# Finding a crystal with a chosen surface energy among films with (11-20) faces

Our search covers 11 films with (11-20) faces. The target is a surface energy of 1.010 J/m² with a tolerance of 0.100 J/m². Each step is one calculation with LDA in VASP. Before we begin, it helps to see what is known. Earlier calculations give the following mean nearest-neighbour distances for the candidates.

| candidate | crystal structure | film | mean nearest-neighbour distance (Å) |
|---|---|---|---|
| AlInAsP(11-20) | R3m | 4.1 Å | 2.371 |
| ScAlO3(11-20) | R-3 | 7.5 Å | 1.874 |
| GaAlP2(11-20) | P3m1 | 11.5 Å | 2.316 |
| MgTiB4(11-20) | P6/mmm | 9.0 Å | 1.908 |
| ZnPd(11-20) | R-3m | 5.7 Å | 2.504 |
| Al6NiRu(11-20) | P-6m2 | 10.4 Å | 2.431 |
| MgAg(11-20) | R-3m | 4.5 Å | 2.779 |
| Al3NiPd(11-20) | P3m1 | 8.1 Å | 2.426 |
| InAlN2(11-20) | R-3m | 9.2 Å | 2.016 |
| NbW2CN2(11-20) | P-6m2 | 7.2 Å | 2.099 |
| AlInO3(11-20) | R3c | 10.2 Å | 1.900 |

Among films with (11-20) faces, a larger mean nearest-neighbour distance has mostly gone with a lower surface energy in earlier results. This helps us decide which candidate to try.

We start the search with MgTiB4(11-20) and obtain 3.724 J/m². Too high. To bring the value down, we move to a larger mean nearest-neighbour distance. The next candidate is MgAg(11-20) with 2.779 Å, and it gives 1.050 J/m². That value is near enough to the target, and we stop here with this crystal.